Calculations with PBEsol in VASP were used to find the biaxial strain in the (0001) plane at which MgZn2CdO4 (P3m1) has an in-plane stress of -1.47 GPa, within 0.30 GPa. No setting other than -1.5, -0.75, +0.75 and +1.5 % is accessible to the calculations.

The initial run at -1.5 % resulted in -2.64 GPa. So far the result is too low. It is known that more stretching needs more tensile stress. The search therefore moves to -0.75 %. There the value is -1.29 GPa. This meets the tolerance. In total, the search required two runs. Between the runs, the value of -1.47 GPa would be reached at roughly -0.850 %.